We seek the biaxial strain in the (100) plane at which the density of states near the Fermi level of CeRu2Si2 (I4/mmm) equals 1.075 states/eV per atom to within 0.007 states/eV per atom. The calculations use PBEsol as implemented in the unnamed plane-wave code. Runs are limited to -3, -2, -1 and 0 %, and no intermediate settings are available.

A first calculation is made at 0 % and gives 1.127 states/eV per atom. At the extreme setting used first, the value was too high. Settings on one side are therefore the only ones left, and -1 % was tried next. It gave 1.097 states/eV per atom.

A straight line through the last two runs reaches the target at about -1.7 %. The nearest available setting is -2 %, which gives 1.060 states/eV per atom. The settings -2 % and -1 % are neighbours, and their results bracket the target of 1.075 states/eV per atom. Neither result is within the tolerance, so no setting satisfies the search. The best available is -2 %, which gives 1.060 states/eV per atom, while a linear estimate places the target at about -1.6 %.